My aim is a crystal among 15 crystals that contain sodium with an elastic constant C11 of 139 GPa, give or take 10 GPa. I run SevenNet-l3i5 calculations in SevenNet for one candidate after another. I start from earlier calculations, which give the mean nearest-neighbour distance for every candidate:

```
candidate      structure  mean nearest-neighbour distance (Å)
NaCu3O2             R-3m                               1.9133
NaAlO2              R-3m                               2.0586
Ba6Na2BiSbO12        R-3                               2.2969
Na2Pb6BiSbO12        R-3                               2.2100
Na3NbS4            P-43m                               2.5008
NaAgO             P4/mmm                               2.2083
Na4SrCS            P-6m2                               2.6911
NaYSi2O6          P4/mmm                               1.9283
NaEuZn2           P4/mmm                               3.2001
NaEuTl2           P4/mmm                               3.3590
Na2NbZnO4          P-6m2                               2.0508
Na2InSn            F-43m                               3.2839
Na2TaNbO6             R3                               2.0336
NaEuCd2           P4/mmm                               3.3778
Na4ZnTe2Cl2       I4/mmm                               2.7657
```

Earlier results for crystals that contain sodium show that those with a larger mean nearest-neighbour distance mostly have a lower elastic constant C11, and I used this to guide my choice.

I started with Na2InSn. Its elastic constant C11 comes out as 19 GPa. The value is below the target. I therefore chose Na4SrCS, with its smaller mean nearest-neighbour distance of 2.6911 Å, and got 16 GPa. The result for Na4SrCS moved away from the target, against the rule of thumb, so the mean nearest-neighbour distance is not all that counts. I continue the search. Since the result is too low, I moved to Na2NbZnO4, whose mean nearest-neighbour distance is smaller at 2.0508 Å. The result is 135 GPa. This crystal meets the target of 139 GPa, and I stopped the search here.